Here we search for the biaxial strain in the (0001) plane that brings the mean nearest-neighbour distance of HfWTe2S2 (P-6m2) to 2.648 Å, to within 0.001 Å. Each trial is a calculation with rev-vdW-DF2 in VASP 6.6.1. Only -1, -0.5, 0, +0.5 and +1 % are available as settings for the runs, and any answer must be chosen from among them.

A first run at -1 % gives us 2.644 Å. With a value that is too low, we can use what physics tells us to pick the next setting. In this case stretching a crystal usually moves its atoms apart, which points toward -0.5 %, and that setting gives 2.648 Å. That result is close enough to the target, 2.648 Å, and the search ends after two runs.